### Finding the biaxial strain in the (0001) plane for a set minimum direct gap in InBSbP (R3m)

Runs with HSE06@PBE in GPAW 26.7.0 determine the biaxial strain in the (0001) plane at which InBSbP (R3m) has a minimum direct gap of 1.501 eV, within 0.030 eV. A separate method, PBEsol, supplies the relaxed crystal structures used here. Runs are possible at -1.5, 0, +1.5 and +3 % only.

The search begins at 0 %, which yields 1.336 eV. The result lies below the target. A second run at -1.5 % shows the direction and gives 1.518 eV. This lies within the tolerance, so the search stops here. Between the runs, interpolation gives about -1.36 % for exactly 1.501 eV.